This search looked for the pressure at which Zr (hcp) had a density of 7.37 g/cm³, within 0.10 g/cm³. All runs used PBEsol in the unnamed plane-wave code. Runs were limited to -2, -1, 0, 1.8, 4.2, 9, 18, 30, 45 and 60 GPa, and the answer was sought among these settings only.

The search began with a run at 60 GPa and a result of 9.67 g/cm³. The next setting followed from physics: pressure raises the density. As the value was too high, we ran 18 GPa, which gave 7.82 g/cm³.

Drawing a straight line through the last two results gave about 7.8 GPa for the target. The run at 9 GPa, the nearest possible setting, gave 7.31 g/cm³. The value fell within the tolerance around the target of 7.37 g/cm³, which ended the search.